Which of 13 crystals that contain aluminium had a longitudinal speed of sound of 3.8 km/s, within 0.1 km/s? We calculated one candidate after another with PET-OMat-S in UPET.

Each candidate's volume per atom, taken from earlier calculations, is given in the table.

```
candidate      structure  volume per atom (Å³)
Zn2CrAl3S8          R-3m                18.223
TaAlW5Mo             R3m                16.198
Al3PtRhRu           P4mm                13.859
Ti2AlN3             C2/m                 9.311
La3AlGe            Pm-3m                37.533
La2AlFeO6         P4/mmm                11.325
Al4FeOs           Pmc2_1                13.661
Al4Ga4Sb5As3        P3m1                27.631
Al5GaIn2As8         Imm2                24.989
Zn2Al2Pd5Pt7       I-42m                15.009
Al4Ir2Ru2Mo         P3m1                17.103
Al8CoPtRh4Ru2       I4mm                13.443
Sc3Al3Ga2Ir        P-62m                17.832
```

We relied on a trend seen earlier for crystals that contain aluminium, where those with a larger volume per atom mostly had a lower longitudinal speed of sound. The first candidate was Al8CoPtRh4Ru2, with a longitudinal speed of sound of 6.2 km/s. This was too high, so the next candidate had a larger volume per atom: Al5GaIn2As8, at 24.989 Å³. It gave 5.0 km/s. The linear estimate pointed to a volume per atom of about 36.535 Å³. Among the remaining candidates, La3AlGe was nearest with 37.533 Å³, and it gave 3.8 km/s. With this result the crystal was identified, and the search was complete.